Setting the band gap of SnSeS (single layer) through the biaxial strain in its plane

For SnSeS (single layer), the aim is to find the biaxial strain in its plane at which the band gap becomes 1.788 eV, within 0.010 eV. This was done with HSE06@PBE, using GPAW. Before these calculations, the structures had been relaxed with PBE. Keep in mind that we can run it at 0, +1.5, +3 and +6 %, and at no other setting.

I started at +6 %, which gave 1.827 eV.

Next comes +3 %, with a result of 1.782 eV. The reason for this choice is that the first run, at an end of the available settings, gave a value that was too high, which leaves only one side open.

This result is close enough to 1.788 eV, so no further runs are needed. The search took two runs in total.